Calculations with VASP at the PBE level are applied to 11 films with (110) faces, one at a time, to find a crystal whose ionisation energy is 5.1 eV within 0.1 eV.

For each of the candidates, the mean nearest-neighbour distance has already been calculated in earlier work, and these values are collected in the table below.

| candidate | crystal structure | film | mean nearest-neighbour distance (Å) |
|---|---|---|---|
| InCuSe2(110) | I-42d | 6.2 Å | 2.438 |
| SnPbTe2(110) | P4/mmm | 16.2 Å | 3.144 |
| NaCl(110) | – | 8 Å, Na at the surface | 2.732 |
| Na3Sb(110) | Fm-3m | 5.3 Å | 3.102 |
| InP(110) | zinc blende | 12.6 Å | 2.558 |
| TiCoSb(110) | half-Heusler | 10.4 Å | 2.458 |
| Mg2As2O7(110) | C2/m | 5.2 Å | 1.770 |
| SnS2(110) | Pa-3 | 4.5 Å | 2.317 |
| YNbO4(110) | C2/c | 14.4 Å | 1.949 |
| TaAlO4(110) | C2/m | 10.9 Å | 1.855 |
| NiPt3S4(110) | Pmmm | 9.0 Å | 2.236 |

For films with (110) faces, earlier results show that the mean nearest-neighbour distance and the ionisation energy mostly move in opposite directions, with a larger mean nearest-neighbour distance usually coinciding with a lower ionisation energy, and the search made use of this.

Calculated first, TaAlO4(110) has an ionisation energy of 7.0 eV. As the result exceeds the target, the search turns to a crystal with a larger mean nearest-neighbour distance, namely InP(110) (2.558 Å), and obtains 5.2 eV. This crystal is therefore the one that was sought, and the search ended there.